### Finding a crystal with a given band gap among crystals that contain hafnium

This search looks among 9 crystals that contain hafnium for a band gap of 2.35 eV within 0.20 eV. Candidates are taken one by one, and each is calculated with LDA in VASP. The formation energy of each candidate is known from earlier calculations and is listed in the table below.

\begin{tabular}{lrr}
\hline
candidate & structure & formation energy (eV/atom) \\
\hline
BaSrHfTiO6 & Pmm2 & -3.66 \\
HfTiMn2O6 & R3 & -2.74 \\
ZrHfTa2Si4 & Pm & -0.71 \\
Hf2GeSnO8 & Immm & -2.97 \\
HfO2 & P2\_1/c & -4.02 \\
Hf2Nb3VN6 & P3m1 & -1.67 \\
SrHf2ZnO6 & P4/mmm & -3.03 \\
Sr2HfSnO6 & Fm-3m & -3.22 \\
SrCaHf2O6 & P4/mmm & -3.71 \\
\hline
\end{tabular}

We can use a trend from earlier results for crystals that contain hafnium: those with a higher formation energy mostly show a smaller band gap.

1. The first candidate is HfO2, and its band gap comes out as 3.93 eV.
2. This is too high, so we move to a crystal with a higher formation energy: SrHf2ZnO6, with -3.03 eV/atom. It gives 0.34 eV.
3. From a straight line through the two most recent results, the target corresponds to a formation energy of about -3.58 eV/atom. The closest remaining crystal is BaSrHfTiO6 (-3.66 eV/atom), with a result of 2.45 eV.

So BaSrHfTiO6 is the crystal we were looking for, with a result of 2.45 eV.